Search over strain along [0001] under uniaxial stress for a chosen volume per atom of CoPdSO (R3m)

This section looks for the strain along [0001] under uniaxial stress that gives CoPdSO (R3m) a volume per atom of 13.17 Å³, within 0.01 Å³. All runs use PET-OMat-S in UPET 0.3.1. Calculations are available only at -2.4, -1.2, 0, +1.2 and +2.4 %.

The starting point is 0 %. There the value is 13.23 Å³. A result that is too high calls for a change of setting. The change is chosen because stretching a crystal usually gives it more volume. -2.4 % is taken next. It yields 13.12 Å³.

A linear estimate gives about -1.3 %. The run is made at -1.2 %, as close as the settings allow. The result is 13.18 Å³. At -1.2 % the value of 13.18 Å³ lies close enough to 13.17 Å³. The search stops after three runs.